Which of 11 crystals of space group P3m1 has a mean nearest-neighbour distance of 2.062 Å, within 0.020 Å? To answer this, the mean nearest-neighbour distance is calculated with MACE-MPA-0 in MACE for one candidate after another.

The table below lists the mean atomic mass of each candidate, which is already known.

| candidate | mean atomic mass (u) |
|---|---|
| NbSi3Ge2C2 | 43 |
| Mo5Ge6Pb | 94 |
| Tl9Sb2AsS9 | 116 |
| ScCuS2 | 43 |
| Al2BSb3 | 72 |
| Nb2Mo2CN3 | 54 |
| BeCdHgTe3 | 117 |
| CaMgO2 | 24 |
| TaAlN2 | 59 |
| LiCrAsCl | 42 |
| ZnCdHgSe3 | 103 |

Earlier results for crystals of space group P3m1 show that those with a higher mean atomic mass mostly have a larger mean nearest-neighbour distance. This guides the choice of candidates.

The search begins with NbSi3Ge2C2. Its mean nearest-neighbour distance is 2.121 Å.

This is too high, so the next candidate has a lower mean atomic mass: LiCrAsCl, whose mean atomic mass is 42 u. It gives 2.512 Å.

Contrary to the rule of thumb, LiCrAsCl moved the result further from the target. This shows that the mean atomic mass is not all that matters. We continue. Since the value is too high, the next choice is CaMgO2, with a lower mean atomic mass of 24 u. The result is 2.068 Å.

The result lies within the tolerance, which makes this the crystal the search set out to find.